Calculations with PBEsol in VASP are used to find the biaxial strain in the (010) plane at which the strain normal to the plane of HfTi3Si3Ge (Pm) comes to 1.18 %, within 0.10 %. Only the settings -1.6, -0.8, +0.8 and +1.6 % are available for runs.

Starting at +0.8 %, the calculation gives −0.61 %. Here the value is too low, and a crystal that is stretched in a plane usually gets thinner across it. This points to −1.6 % as the next setting, which yields 1.22 %. This meets the target of 1.18 % within the tolerance, and no further runs are needed. By interpolation between the runs, the setting for exactly 1.18 % is about −1.548 %.